The question is which of 10 crystals that contain hafnium has a longitudinal speed of sound of 4.216 km/s, within 0.070 km/s. The longitudinal speed of sound is calculated with CHGNet 0.3.0 in the chgnet package, one candidate at a time.

For each candidate, the mean nearest-neighbour distance was calculated earlier. The table below collects these values.

<table>
<tr><th>candidate</th><th>mean nearest-neighbour distance (Å)</th></tr>
<tr><td>HfCo2 (cubic Laves)</td><td>2.567</td></tr>
<tr><td>ZrHfMo2O8 (C222)</td><td>2.049</td></tr>
<tr><td>Sr2HfMnO6 (P4/mmm)</td><td>2.124</td></tr>
<tr><td>BaSrHf2O6 (P4/mmm)</td><td>2.251</td></tr>
<tr><td>ZrHfTa2O8 (C222)</td><td>2.041</td></tr>
<tr><td>Hf2CN (P4/mmm)</td><td>2.288</td></tr>
<tr><td>HfWSi2O8 (Pm)</td><td>1.883</td></tr>
<tr><td>HfZn2 (cubic Laves)</td><td>2.751</td></tr>
<tr><td>Hf2FeNiO6 (R3)</td><td>2.054</td></tr>
<tr><td>HfTiNi2O6 (R3)</td><td>1.980</td></tr>
</table>

For crystals that contain hafnium, earlier results link the mean nearest-neighbour distance to the longitudinal speed of sound. A larger mean nearest-neighbour distance mostly means a lower longitudinal speed of sound. Candidates are chosen accordingly. Run 1: ZrHfMo2O8. Result: 5.256 km/s. The value lies above the target. So the next candidate should have a larger mean nearest-neighbour distance. BaSrHf2O6 is chosen, at 2.251 Å. Its result is 5.832 km/s. The rule of thumb fails for BaSrHf2O6. Its result lies further from the target. Other factors besides the mean nearest-neighbour distance matter. Since the value is too high, HfZn2 follows. Its mean nearest-neighbour distance of 2.751 Å is larger. The calculation gives 3.271 km/s. A straight line through the last two results puts the target at a mean nearest-neighbour distance of about 2.567 Å. Among those left, HfCo2 comes nearest, at 2.567 Å. It gives 4.191 km/s. This is the crystal looked for. The search concludes.